Worked example: searching crystals of space group P6_3/mmc that contain sulfur for a given elastic constant C13

Among 9 crystals of space group P6_3/mmc that contain sulfur, we search for one with an elastic constant C13 of 16 GPa within 1 GPa, calculating each candidate separately with PET-OMat-S in UPET.

For each candidate, the formation energy from earlier calculations is listed here.

```
candidate	formation energy (eV/atom)
BaHfS3	-1.79
SrNiS3	-0.85
BaPtS3	-0.98
AlInS3	-0.73
Ga2CS	0.32
BaNiS3	-0.91
BaMoS3	-1.19
BaZrS3	-1.77
AlAuS2	-0.73
```

Among crystals of space group P6_3/mmc that contain sulfur, earlier results show that the elastic constant C13 is mostly higher where the formation energy is higher. This rule guides the search.

Starting with SrNiS3, the calculation gives an elastic constant C13 of 30 GPa.

Too high, then. Next is BaZrS3, whose formation energy of -1.77 eV/atom is lower, and it yields 13 GPa.

As the value falls short of the target, the next candidate should have a higher formation energy. This is BaPtS3, at -0.98 eV/atom, which gives 16 GPa.

Here we have found the crystal in question, and no further run is needed.